A target minimum direct gap of 2.91 eV for Ga3AlN4 (Pm), within 0.01 eV, is approached by varying the biaxial strain in the (001) plane, with each run computed using r2SCAN in VASP. All calculations were carried out on structures previously relaxed with PBEsol. Runs could be performed at -2.25, -1.5, -0.75 and 0 % only.

At 0 %, a value of 2.87 eV is obtained.

The value from the first run at an extreme setting was found to be too low, which left settings on one side only. -0.75 % was taken next and gave 2.93 eV.

No setting meets the tolerance. The neighbouring settings -0.75 % and 0 % give results either side of the target of 2.91 eV, but neither lies close enough. The nearer is -0.75 %, with 2.93 eV, and a straight line between the two results reaches 2.91 eV at about -0.50 %.